Question: which biaxial strain in the (001) plane gives Pt2Te2SeS (Pm) a volume per atom of 22.40 Å³, within 0.06 Å³? It is answered by runs with rev-vdW-DF2 in Quantum ESPRESSO. Runs can be done only at -2, -1, 0, +1 and +2 %.

The first run, at 0 %, gives 21.88 Å³. Here the value is too low. It is known that stretching a crystal usually gives it more volume, so +2 % is chosen next. The run gives 22.44 Å³. The search therefore ends here, after two runs, with a result close enough to 22.40 Å³.